The question is which biaxial strain in the (0001) plane gives ZrTe2 (CdI2 type) a Fermi velocity of 4.664 ×10⁵ m/s, within 0.060 ×10⁵ m/s. Runs at several settings with PBE+D3(BJ) in GPAW 26.7.0 answer it. For reference, the available settings are 0, +1, +2 and +3 %, and no others.

A first run is made at +3 %. The result is 4.540 ×10⁵ m/s. Since the first run already used the outermost setting and fell short, only one side of the range is left to try. With +1 %, the value comes out at 5.142 ×10⁵ m/s. The results at +1 % and +3 % fall on either side of the target. A run at +2 %, in between, gives 4.848 ×10⁵ m/s. Between +2 % and +3 %, two adjacent settings, the result passes the target of 4.664 ×10⁵ m/s without landing within the tolerance. The nearer one is +3 %, which gives 4.540 ×10⁵ m/s. A linear estimate places the target at about +2.6 %.